Search for a mean nearest-neighbour distance target among crystals that contain zirconium

Target: mean nearest-neighbour distance = 2.2573 Å ± 0.0200 Å. Candidates: 15 crystals that contain zirconium. Method: PET-OMat-S in UPET, one candidate per run.

The following table gives the known mean atomic mass of all candidates.

| candidate | mean atomic mass (u) |
|---|---|
| ZrNi2IrSi4 (Pm) | 64.1 |
| Zr4In2CN (P-3m1) | 77.6 |
| ZrS (rock salt) | 61.6 |
| Zr2NCl (P-6m2) | 58.0 |
| Zr3HfN4 (Pm-3m) | 63.5 |
| CaZrNi6B (P4mm) | 54.9 |
| ZrNi4As2 (P4_2/mnm) | 68.0 |
| ZrTiSiGe (P2_1) | 60.0 |
| ZrTiTa2Si4 (Pmm2) | 76.7 |
| ZrC (P6_3/mmc) | 51.6 |
| SrZrNi4P4 (C2/m) | 53.8 |
| BaZrO3 (I4/mcm) | 55.3 |
| ZrCr2N3 (P-3m1) | 39.5 |
| Zr5TiN6 (Pmmm) | 49.0 |
| ZrSiN2 (Pmmn) | 36.8 |

Among crystals that contain zirconium, a higher mean atomic mass has in earlier results mostly gone with a larger mean nearest-neighbour distance. The choice of candidates follows this rule. The first run, on ZrTiSiGe, yields 2.5718 Å. Since the value lies above the target, ZrCr2N3 is chosen for its lower mean atomic mass of 39.5 u. It yields 2.1263 Å. A linear estimate gives about 45.5 u for the mean atomic mass required. Among the candidates not yet calculated, Zr5TiN6 is closest at 49.0 u. Its result is 2.2523 Å. The tolerance is met, and this crystal is the one looked for. The search took three runs.